# Picking a crystal with a set density from crystals that contain nitrogen

This brief searches 13 crystals that contain nitrogen for one whose density is 5.868 g/cm³, to within 0.200 g/cm³. Each candidate is calculated in turn with SevenNet-0+D3(BJ), using SevenNet. The candidates and their known values of the mean atomic mass are given below.

```
candidate,mean atomic mass (u)
Y4AlGaIn4N10 (P2/m),52.6
Ga3AlN4 (P3m1),36.5
SiSnN2O (Cc),38.2
ZrRuN2 (R-3m),55.1
GaAlN2 (R3m),31.2
Sc2AlInN4 (I-4m2),36.0
MgSiN2 (I-42d),20.1
YScInN3 (I4mm),48.5
Sc2InN3 (Immm),41.1
Al2GaN3 (Pm),27.6
H4CN2O (P-42_1m),7.5
AlN (wurtzite),20.5
ScInN2 (R-3m),46.9
```

Earlier results for crystals that contain nitrogen show that those with a higher mean atomic mass mostly have a higher density. This guides the choice of candidates.

The first candidate is GaAlN2, and its density comes out as 4.723 g/cm³. The result lies below the target. The next candidate therefore has a higher mean atomic mass: Sc2InN3, at 41.1 u, which gives 5.867 g/cm³. The result is close enough to 5.868 g/cm³, so this crystal is the one the search was looking for.